The question is which pressure gives AgF2 (P2_1/c) a density of 6.06 g/cm³, within 0.03 g/cm³. It was answered by calculations with PBEsol in the unnamed code. Calculations are available only at the following settings: 0, 0.3, 0.7, 1.5 and 3 GPa.

At 0 GPa, the starting point, the result is 5.40 g/cm³. The value so far is too low. Since pressure raises the density, the next setting to try is 0.7 GPa, which gives 5.48 g/cm³. The direction was right, but the step fell short. The next run, at 1.5 GPa, gives 5.59 g/cm³. Still short of the target, though in the right direction. A run further along, at 3 GPa, yields 6.05 g/cm³. That is close enough to the target of 6.06 g/cm³, and the search ends.